# Finding a target effective electron mass among crystals that contain arsenic

Goal: an effective electron mass of 0.043 mₑ, within 0.010 mₑ. Candidates: 11 crystals that contain arsenic. Method: r2SCAN in VASP, one candidate per run. Earlier calculations give the minimum direct gap of each candidate:

| candidate | structure | minimum direct gap (eV) |
|---|---|---|
| AlGa6As5P2 | R3m | 1.2 |
| AlIn4As5 | I-4m2 | 0.5 |
| Lu3AsSe3 | R3m | 1.2 |
| AlIn2SbAs2 | Imm2 | 0.4 |
| Sr2Ca2As2O | Cmm2 | 1.7 |
| Al4SbAs3 | Pmm2 | 1.2 |
| Zn2As2O7 | C2/m | 3.1 |
| Cs2SnAs2 | Ibam | 1.5 |
| Al7As5P2 | R3m | 2.7 |
| Al4Bi2SbAs | P-42m | 0.8 |
| Ga2B3AsN4 | Imm2 | 0.7 |

We use a trend from earlier results. In crystals that contain arsenic, the effective electron mass is mostly larger when the minimum direct gap is larger.

The search begins with Ga2B3AsN4, which gives 0.371 mₑ. Too high. We move to a smaller minimum direct gap and pick AlIn2SbAs2, whose minimum direct gap is 0.4 eV. This gives 0.043 mₑ. So this is the crystal we were looking for.